The aim is to find the strain along [100] under uniaxial stress at which the mean nearest-neighbour distance of GeSnSb4Te8 (P2/m) reaches 3.0340 Å, within 0.0006 Å. Calculations with rev-vdW-DF2 in VASP 6.6.1 are used to answer this. Because the runs were restricted to -1.5, -0.75, 0, +0.75 and +1.5 %, intermediate settings are not considered here.

The search begins at 0 %, where the result is 3.0319 Å.

It is known that stretching a crystal usually moves its atoms apart. With the current value too low, the search therefore continues at +0.75 %, where the result is 3.0341 Å.

Since the target of 3.0340 Å is met within the tolerance, the search stops here.

From interpolation between the runs, a value of exactly 3.0340 Å is expected at about +0.716 %.